Calculations with MACE-MPA-0, carried out in MACE 0.3.16, are used to find the share of In replaced by Al at which GaInO3 (P6_3/mmc) has a density of 6.4 g/cm³, to within 0.1 g/cm³. At settings other than 0, 25, 50, 75 and 100 %, no runs could be done.

A first run is made at 25 %. It gives 6.1 g/cm³. As the value is too low and its dependence on the setting is not yet known, a second calculation is performed at 50 %. It yields 5.7 g/cm³.

A straight line fitted through the two latest points meets the target near 6 %. The closest setting available, 0 %, yields 6.4 g/cm³. The result therefore agrees with the target of 6.4 g/cm³ within the tolerance, and no further run is needed.